Target: volume per atom of ScIn3O6 (R3) equal to 13.043 Å³ (tolerance 0.020 Å³). Varied: biaxial strain in the (0001) plane. Method: MACE-MPA-0, MACE. Runs exist for -0.8, 0, +0.8 and +1.6 % only. Other settings are not covered.

The first run, at −0.8 %, gives 12.828 Å³. Value so far: too low. Physically, stretching a crystal usually gives it more volume. The search therefore moves to 0 %, with the result 12.932 Å³. From the last two points, a straight line predicts the target at about +0.85 %. Running at +0.8 %, the nearest available value, gives 13.039 Å³. This is within the tolerance, and the search ends.